At which pressure does the lattice parameter a of Ti2GePbO6 (P4/mmm) hit 3.7711 Å, within 0.0060 Å? We find out by running PET-OMAD-S calculations in UPET. The settings available for runs are 0, 5, 10 and 20 GPa, and only those.

The first run, at 0 GPa, gives 3.8824 Å. So far the result is too high. We know that pressure usually shortens the lattice parameters, so that points to 10 GPa as the next setting. It gives 3.8186 Å. A straight line through the last two runs reaches the target at about 17.4 GPa. The nearest available setting is 20 GPa, which gives 3.7680 Å. That result is within the tolerance, which wraps up the search after three runs.